Which of these 11 crystals that contain bismuth has a shear modulus of 8 GPa, within 2 GPa? The shear modulus is calculated with MACE-MPA-0 in MACE 0.3.16, one candidate at a time.

From earlier calculations, the candidates have the following values of formation energy.

| candidate | formation energy (eV/atom) |
|---|---|
| LiAgBi2O6 (R32) | -1.020 |
| Zr5Bi3P (P6_3/mcm) | -0.657 |
| GaInBiAs (Cm) | -0.092 |
| CsLi6BiO6 (R-3m) | -1.775 |
| ScAu2BiO4 (P-3m1) | -1.528 |
| NiAuBi2 (P-3m1) | -0.071 |
| SrCd2Bi2 (P-3m1) | -0.390 |
| BiSbAsPO10 (P1) | -1.515 |
| LaBi2 (Cmmm) | -0.749 |
| BiSbP2O10 (P-1) | -1.788 |
| LaBiO4 (C2/c) | -2.155 |

The choice here is guided by earlier results for crystals that contain bismuth, where a higher formation energy has mostly come with a lower shear modulus. A first calculation for BiSbP2O10 yields a shear modulus of 38 GPa. That is above the target. Next comes SrCd2Bi2, with a higher formation energy of -0.390 eV/atom, and it gives 7 GPa. That is close enough to 8 GPa, which makes this the crystal the search was after.